Among 12 crystals of space group P31m, we look for one whose band gap is 2.169 eV, to within 0.100 eV. Each candidate is calculated separately with GLLB-SC, using GPAW. All structures had first been relaxed with PBE, and the calculations were then done on those structures. Below, the candidates are listed with their mean atomic mass, which we know beforehand.

| candidate | mean atomic mass (u) |
|---|---|
| ScAl2Ga3N6 | 33 |
| Mg3Cd3Te2SeS3 | 70 |
| Ge6Sn3Te3SeS5 | 79 |
| Al2In3BN6 | 41 |
| GaIn5P6 | 69 |
| Zn3Pb3TeSe3S2 | 104 |
| MgZn5O6 | 37 |
| Ga5InAs3P3 | 65 |
| Si5SnC6 | 28 |
| Zn3Cd3TeSe3S2 | 80 |
| Zn3Hg3TeSe3S2 | 102 |
| Al5InSb6 | 82 |

The choice is guided by what earlier results show for crystals of space group P31m. Within this group, a higher mean atomic mass mostly comes with a smaller band gap.

The calculation for Zn3Cd3TeSe3S2 comes first and gives 1.744 eV.

This is too low, so we turn to a crystal with a lower mean atomic mass: Mg3Cd3Te2SeS3, whose mean atomic mass is 70 u. It gives 2.119 eV.

This is close enough to the target, so we have found the crystal in question.